## Search among crystals of space group P3m1 for a target minimum direct gap

Task: find which of 13 crystals of space group P3m1 has a minimum direct gap of 4.92 eV, within 0.20 eV. The minimum direct gap is calculated for one candidate at a time with PBEsol0 in VASP. All structures were first relaxed with PBEsol and then used as input.

Values of mean atomic mass, available for all candidates, are given in the following table.

<table>
<tr><th>candidate</th><th>mean atomic mass (u)</th></tr>
<tr><td>Cd2TeSe</td><td>107.85</td></tr>
<tr><td>SiC</td><td>20.05</td></tr>
<tr><td>ScAlInN3</td><td>38.13</td></tr>
<tr><td>LaYO3</td><td>55.16</td></tr>
<tr><td>Zn2Cd2SeS3</td><td>66.34</td></tr>
<tr><td>YScInN3</td><td>48.45</td></tr>
<tr><td>ScAl2N3</td><td>23.49</td></tr>
<tr><td>Zn2Sn2SeS3</td><td>67.92</td></tr>
<tr><td>Al2InN3</td><td>35.13</td></tr>
<tr><td>GaIn2As3</td><td>87.35</td></tr>
<tr><td>Al3AsPN</td><td>33.47</td></tr>
<tr><td>Al2GaAs3</td><td>58.08</td></tr>
<tr><td>Al2SbAs</td><td>62.66</td></tr>
</table>

In earlier results for crystals of space group P3m1, mean atomic masses and minimum direct gaps mostly moved in opposite directions: a higher mean atomic mass, a smaller minimum direct gap. This trend guides the selection here.

Starting with Al3AsPN, the calculated minimum direct gap is 0.42 eV. Too low. Moving to a lower mean atomic mass, SiC (20.05 u) is calculated and yields 4.82 eV. This is the crystal that was looked for, and the search ends.